**Searching among crystals of three elements for a target minimum direct gap**

The question is which of 9 crystals of three elements reaches a minimum direct gap of 0.643 eV, to within 0.080 eV. Each candidate is calculated in turn using r2SCAN in GPAW 26.7.0. Before these calculations, the structures were relaxed with a different method, r2SCAN+rVV10. The candidates and their known mean atomic masses are listed in the table.

```
candidate	mean atomic mass (u)
MgSnO2 (P4mm)	44
Ge2Bi2Se5 (P-3m1)	106
Pb2SeS (P4/nmm)	131
HfSnO3 (R-3)	69
ZnSnO2 (P4mm)	54
Ge2Sb2Se5 (P-3m1)	87
GeSnO2 (P4mm)	56
Ge2SeS (Pmn2_1)	64
CdSnO2 (P4mm)	66
```

Earlier results for crystals of three elements show that those with a higher mean atomic mass mostly have a smaller minimum direct gap. This was used to guide the choice of the next candidate. HfSnO3 is calculated first, with a result of 3.502 eV. The value lies above the target. The next candidate, Ge2Bi2Se5, has a higher mean atomic mass of 106 u and gives 0.613 eV. This crystal meets the target within the tolerance, which ended the search after two runs.